Finding the strain along [001] under uniaxial stress that gives KZnF3 (cubic perovskite) a target mean nearest-neighbour distance

This workflow looks for the strain along [001] under uniaxial stress that brings the mean nearest-neighbour distance of KZnF3 (cubic perovskite) to 2.2165 Å, with a tolerance of 0.0009 Å. The calculations use PBE in the unnamed plane-wave code. No run can be made at settings other than -2.4, -1.6, -0.8 and 0 %.

Starting at 0 %, the calculation returns 2.2348 Å. Because stretching a crystal usually moves its atoms apart, and the value so far is too high, the workflow moves to -0.8 %. This run gives 2.2285 Å. From the last two runs, a linear estimate puts the target at about -2.32 %. The run is made at -2.4 %, the nearest available setting, and gives 2.2162 Å. This value matches 2.2165 Å within the tolerance, which ends the search.